Using rigid-ion Morse in LAMMPS 22 Jul 2025, we seek the pressure for which the volume per atom of BaZrAl2O6 (R32) comes to 10.83 Å³, allowing a tolerance of 0.01 Å³. Because the runs could be performed only at 0, 1.5, 3 and 4.5 GPa, the search for the wanted value is restricted to these settings.

Starting at 0 GPa, the calculation returns 10.92 Å³.
The value so far was too high. Because pressure lowers the volume per atom, the next run used 1.5 GPa, which gave 10.83 Å³.
This meets the target of 10.83 Å³ within the tolerance, and the search stops.